# Search among crystals that contain antimony by minimum direct gap

Among 15 crystals that contain antimony, the aim is a minimum direct gap of 0.144 eV within 0.030 eV. Candidates are calculated one after another with r2SCAN in VASP 6.6.1. Geometries come from an earlier relaxation with PBE+D3(BJ).

The mean atomic mass, already known, is listed for each candidate below.

```json
[
  {"candidate": "BiSbTe2Se (Cm)", "mean atomic mass (u)": 132.98},
  {"candidate": "BiSbTe3 (C2/m)", "mean atomic mass (u)": 142.71},
  {"candidate": "CuSbSe2 (Pnma)", "mean atomic mass (u)": 85.81},
  {"candidate": "SbI3 (R-3)", "mean atomic mass (u)": 125.62},
  {"candidate": "Sb4Te3S3 (R3m)", "mean atomic mass (u)": 96.60},
  {"candidate": "ScSbSe3 (R3m)", "mean atomic mass (u)": 80.73},
  {"candidate": "BiSbSe3 (R3m)", "mean atomic mass (u)": 113.53},
  {"candidate": "InSbTeSe2 (R3m)", "mean atomic mass (u)": 104.42},
  {"candidate": "BiSbS3 (R3m)", "mean atomic mass (u)": 85.38},
  {"candidate": "Sc2Sb2Te3Se3 (R3m)", "mean atomic mass (u)": 95.31},
  {"candidate": "BiSbTe2S (R3m)", "mean atomic mass (u)": 123.60},
  {"candidate": "Bi3SbS6 (R3m)", "mean atomic mass (u)": 94.11},
  {"candidate": "Sb2S3 (P-3m1)", "mean atomic mass (u)": 67.94},
  {"candidate": "BiSb3Te4Se2 (Pm)", "mean atomic mass (u)": 124.26},
  {"candidate": "BiSbTe3 (R3m)", "mean atomic mass (u)": 142.71}
]
```

Earlier results for crystals that contain antimony show that those with a higher mean atomic mass mostly have a smaller minimum direct gap. This guides the choice of candidates.

1. First comes CuSbSe2, whose minimum direct gap comes out as 0.942 eV.
2. Too high. Moving to a higher mean atomic mass, the next choice is BiSbTe2S (123.60 u), which yields 0.278 eV.
3. The last two results, joined by a straight line, point to a mean atomic mass of about 131.23 u. Taking BiSbTe2Se (132.98 u), the closest remaining, gives 0.173 eV.

Since the result falls within the tolerance of the target, this crystal is the answer and the search ends.